## Searching crystals of four elements for a wanted maximum zone-centre phonon frequency without LO shift

Here it is shown how one of 11 crystals of four elements can be found with a maximum zone-centre phonon frequency without LO shift within 20.0 cm⁻¹ of 873.1 cm⁻¹. Each calculation is made with MACE-MPA-0+D3(BJ) in MACE 0.3.16 and covers a single candidate.

Before the search is started, the known values of volume per atom for the candidates are listed, taken from earlier calculations.

```
candidate    structure  volume per atom (Å³)
Ba2ScBiO6          R-3                  15.0
LuAgSeO         I4_1md                  18.1
Li2HfTeO6           R3                  10.8
BaSrZr2O6        I-42m                  14.6
Al2InSbAs2          Cm                  26.3
HfSiGe2O8         Cmmm                   9.8
MgZnCd2Se4        P3m1                  26.6
Zn4Cd4Te7S          Cm                  30.4
Al2GaIn2As5         Cm                  24.9
BaCu4PbO4        I-4m2                  15.7
ScTaPb2O6       P4/mmm                  13.6
```

From earlier results it is known that, for crystals of four elements, the maximum zone-centre phonon frequency without LO shift is mostly lower when the volume per atom is larger. This rule, which is limited to crystals of four elements, is followed here.

1. The first candidate is Li2HfTeO6, for which a maximum zone-centre phonon frequency without LO shift of 780.0 cm⁻¹ is obtained.
2. The value is too low. The next candidate is therefore HfSiGe2O8, whose volume per atom of 9.8 Å³ is smaller, and 873.9 cm⁻¹ is found for it.

This crystal is therefore the one that was looked for, and the search is complete.